This entry records the search for a crystal, among 10 zinc vacancies, with a defect formation energy of 3.331 eV, within 0.200 eV. The defect formation energy is calculated with PET-OMat-S+D3(BJ) in UPET 0.3.1, one candidate at a time.

The following table lists the outward shift of the neighbours of the candidates, taken from previous calculations.

\begin{tabular}{lrrr}
\hline
candidate & crystal structure & defect & mean outward shift of neighbours (Å) \\
\hline
MgZnO2 & P3m1 & Zn vacancy, cell of 35 atoms & 0.18 \\
Mg2Zn3CdO6 & R3 & Zn vacancy, cell of 23 atoms & 0.27 \\
ZnGeP2 & I-42d & Zn vacancy, cell of 31 atoms & -0.29 \\
Mg3Zn2CdO6 & P3m1 & Zn vacancy (site 2 of 2), cell of 35 atoms & 0.35 \\
MgZn2CdTe2Se2 & Cmm2 & Zn vacancy, cell of 31 atoms & -0.22 \\
Mg3Zn3Se5O & R3 & Zn vacancy (site 1 of 3), cell of 23 atoms & -0.17 \\
BaZnAsF & P4/nmm & Zn vacancy, cell of 31 atoms & 0.01 \\
ZnSe & zinc blende & Zn vacancy, cell of 31 atoms & -0.18 \\
Zn3CdS4 & P3m1 & Zn vacancy (site 2 of 3), cell of 31 atoms & -0.08 \\
Zn3SiGe2N6 & C2/m & Zn vacancy (site 2 of 2), cell of 35 atoms & 0.07 \\
\hline
\end{tabular}

Previous results for zinc vacancies suggest that the defect formation energy is mostly higher when the outward shift of the neighbours is larger, and the candidates are chosen accordingly.

The first candidate is the Zn vacancy in Zn3CdS4, whose defect formation energy comes out as 3.814 eV. Too high, so the Zn vacancy in ZnSe is tried next, with a smaller outward shift of the neighbours of -0.18 Å. Its result is 3.141 eV. With this result inside the tolerance, the crystal sought has been found after two runs.